Search over strain along [100] under uniaxial stress for a target effective hole mass of W2TeS3 (Pmc2_1)

The effective hole mass of W2TeS3 (Pmc2_1) was to be brought to 0.845 mₑ, within 0.008 mₑ, by choice of the strain along [100] under uniaxial stress. The runs used PBE+D3(BJ) in GPAW. The set of settings was fixed in advance at -3.6, -2.4, -1.2 and 0 %, so runs could be made at these values only.

The first run, at -3.6 %, gave 1.187 mₑ.

With the first run already at the end of the available settings and its result too high, only one side was left to search. The run at -2.4 % followed and gave 0.922 mₑ.

The right way, but not far enough: a run at -1.2 %, further along, gave 0.866 mₑ.

The last step had gone the right way but not far enough, so the next run was made further on, at 0 %. It gave 0.827 mₑ.

The search ended without a match. The settings -1.2 % and 0 % are neighbours, and their results bracketed 0.845 mₑ, yet both fell outside the tolerance. The nearest was 0 %, at 0.827 mₑ. Linear interpolation between them placed the target at about -0.6 %.